The question is simple to state: what strain along [1-100] under uniaxial stress gives HfTaVS6 (P3m1) a uniaxial stress of 2.763 GPa, to within 0.300 GPa? Calculations with PBE+D3(BJ) in GPAW 26.7.0 provide the answer. I can only run the calculation at the following settings: -2, -1, +1 and +2 %.

I begin at -2 %, which gives -2.854 GPa. My result is too low at this point. Since more stretching needs more tensile stress, the next setting should be +1 %. It gives 1.348 GPa. The linear estimate from the last two runs puts the target at about +2.0 %. The nearest setting I can use is +2 %, and there I get 2.662 GPa. With this I have reached 2.763 GPa within the tolerance, after three runs in all.